## A survey of crystals of space group P3m1 for a chosen band gap

Our goal is a band gap of 1.273 eV, within 0.070 eV, and the candidates are 13 crystals of space group P3m1. Each is calculated separately with rSCAN using GPAW. Before these calculations, the crystal structures had been relaxed with a different method, namely r2SCAN. The following table gives the known mean atomic mass of each candidate.

| candidate | mean atomic mass (u) |
|---|---|
| Hf2WSiC4 | 77 |
| Si3Ge | 39 |
| LuYO3 | 62 |
| Ge5C | 63 |
| Si5Ge | 36 |
| SnGeSiC | 58 |
| Si5Sn | 43 |
| GeC5 | 22 |
| Si3Ge3PbC | 65 |
| Al3AsP2 | 36 |
| Ta3Nb3C4 | 87 |
| GaIn5N6 | 61 |
| Y2AlInN4 | 47 |

Earlier results for crystals of space group P3m1 show that those with a higher mean atomic mass mostly have a smaller band gap. This trend guides the choice of which candidate to try next.

The first candidate is SnGeSiC, and its band gap comes out as 0.000 eV. The result falls short of the target. We therefore choose Si3Ge, with its lower mean atomic mass of 39 u, and the calculation gives 0.591 eV. That result is too low, so a crystal with a lower mean atomic mass comes next: Si5Ge, whose mean atomic mass is 36 u. It gives 0.731 eV. Since the value lies below the target, we turn to a crystal with a lower mean atomic mass, namely GeC5 with 22 u, and obtain 1.284 eV. The calculation for GeC5 gives 1.284 eV, which meets the target of 1.273 eV. In total, four runs were needed.